Finding a crystal with a target density among crystals that contain arsenic

The task is to find which of 13 crystals that contain arsenic reaches a density of 4.5 g/cm³ ±0.1 g/cm³. Candidates are run one by one with SG4 in VASP. Known mean atomic mass of each candidate:

```
candidate     structure  mean atomic mass (u)
Al2In3AsP2N2         Pm                 56.33
CdPbAsP             P-4                106.38
Bi5As3Te6            Pm                145.38
In2SbAs             R3m                106.58
In2SbAs          Pmn2_1                106.58
Al2AsN               Cm                 35.72
MgGa2SiAs4         Aem2                 61.44
Ga2SbAs             R3m                 84.03
SrBiAsO6           P312                 51.95
AlAs           wurtzite                 50.95
MgGeSbAs            P-4                 73.40
SrAs2O6           P-31m                 37.05
InCdAsTe            R3m                107.44
```

Earlier results for crystals that contain arsenic show that a higher mean atomic mass mostly goes with a higher density, which guides the choice here.

First up: In2SbAs (Pmn2_1), giving 5.7 g/cm³.

Too high. A lower mean atomic mass should help, so MgGeSbAs (73.40 u) comes next and yields 4.5 g/cm³.

This crystal fits, so the search stops.